### Locating the biaxial strain in the (0001) plane at which HfSe2 (CdI2 type) attains a given volume per atom

We seek the biaxial strain in the (0001) plane at which the volume per atom of HfSe2 (CdI2 type) equals 25.05 Å³ to within 0.10 Å³. The calculations use PET-OMat-S+D3(BJ) as implemented in UPET. Runs are limited to -3, -1.5, 0, +1.5 and +3 %, and no intermediate settings are available.

At -3 %, the starting point, the result is 23.18 Å³. Physically, stretching a crystal usually gives it more volume. As the value so far is too low, the next run was made with -1.5 %, which yields 23.72 Å³. A straight line through the last two runs reaches the target at about +2.2 %. The nearest available setting is +1.5 %, which gives 24.82 Å³. The last step went the right way but not far enough, so the next run is at +3 %, further on. It gives 25.32 Å³. No setting meets the tolerance. The target of 25.05 Å³ lies between the results for the neighbouring settings +1.5 % and +3 %, but neither is close enough. The closer of the two is +1.5 %, with 24.82 Å³, and a straight line between the two results reaches the target at about +2.2 %.

A summary of these runs, in the order in which they were performed, is given in the following table.

| strain (%) | volume per atom (Å³) |
|---|---|
| -3 | 23.18 |
| -1.5 | 23.72 |
| 1.5 | 24.82 |
| 3 | 25.32 |